## Tuning the minimum direct gap of PtS2 (CdI2 type) by shear strain between [1-100] and [0001]

Runs with r2SCAN+D3(BJ) in the unnamed code are used to find the shear strain between [1-100] and [0001] at which PtS2 (CdI2 type) reaches a minimum direct gap of 1.02 eV. A deviation of up to 0.01 eV is accepted. The runs are limited to 0, +1.12, +2.25 and +3.38 %.

The search begins with a run at 0 %, which gives 1.04 eV. The first run at an extreme setting gave a value that was too high. This leaves settings on one side only. We therefore try +1.12 %. The result is 1.01 eV. The tolerance is met, so the search ends. It took two runs in total. An interpolation between the runs puts exactly 1.02 eV at roughly +0.75 %.